This section follows a search for the share of Zn replaced by Mg at which the band gap of Zn2SiGeN4 (P2_1) equals 3.212 eV within 0.030 eV, using LDA in CP2K. The calculations can only be run at the following settings: 0, 25, 75 and 100 %.

At 75 %, the starting point, the result is 3.407 eV. We are above the target, and with only one run the way forward is not clear. At 100 % the value is 3.677 eV. Since the last step took us the wrong way, we go to the other side, to 0 %, and obtain 3.103 eV. From a straight line through the two latest points, the target should lie near 19 %. The closest setting available, 25 %, yields 3.196 eV. This is within the tolerance of the target, so the search ends here.

The following table summarises the runs made, keeping the order in which they were done.

| share replaced (%) | band gap (eV) |
|---|---|
| 75 | 3.407 |
| 100 | 3.677 |
| 0 | 3.103 |
| 25 | 3.196 |